The aim is to find which of 8 crystals of space group R-3m has a linear thermal expansion coefficient at 300 K of 16.3 ×10⁻⁶/K, to within 0.4 ×10⁻⁶/K. The linear thermal expansion coefficient at 300 K is calculated for one candidate at a time with PBEsol in Quantum ESPRESSO 7.5. Previously calculated values of the Debye temperature are as follows for each candidate.

| candidate | elastic Debye temperature (K) |
|---|---|
| Sr2BrN | 290.9 |
| Y2MgB6 | 813.4 |
| Ca2AsI | 247.2 |
| RbScSe2 | 269.3 |
| Ta2AlB6 | 684.2 |
| TaAl2B6 | 765.8 |
| Y2HfB6 | 765.3 |
| KLaO2 | 356.2 |

The choice is guided by earlier results for crystals of space group R-3m: in these, the linear thermal expansion coefficient at 300 K is mostly smaller where the Debye temperature is higher.

The search starts with Ca2AsI, which gives 19.9 ×10⁻⁶/K. Too high, so KLaO2 is chosen next for its higher Debye temperature of 356.2 K. Its result is 14.3 ×10⁻⁶/K. Drawing a straight line through the two latest results gives a Debye temperature of about 317.3 K. Sr2BrN, with 290.9 K, is the nearest of those remaining and gives 16.4 ×10⁻⁶/K. The search ends with Sr2BrN, whose value of 16.4 ×10⁻⁶/K meets the target of 16.3 ×10⁻⁶/K. In total, three runs were made.